Solution: choosing the share of Ge replaced by Si that gives Fe2GeSn (P-6m2) its wanted maximum atomic spin moment

The task is to find the share of Ge replaced by Si at which Fe2GeSn (P-6m2) has a maximum atomic spin moment of 1.36 μB, within 0.01 μB. The runs use PBE in GPAW 26.7.0. The crystal structures were relaxed beforehand with another method, PBEsol. Runs can be done only at 0, 33.3, 66.7 and 100 %.

A first calculation at 66.7 % yields 1.40 μB. That is too high, and one run alone does not show which way to go, so a second run is made at 33.3 %. It gives 1.45 μB. Next comes 100 %, the available setting nearest to 93 %, where a straight line through the last two runs reaches the target. It gives 1.36 μB. That result is close enough to the target of 1.36 μB, and the search stops after three runs.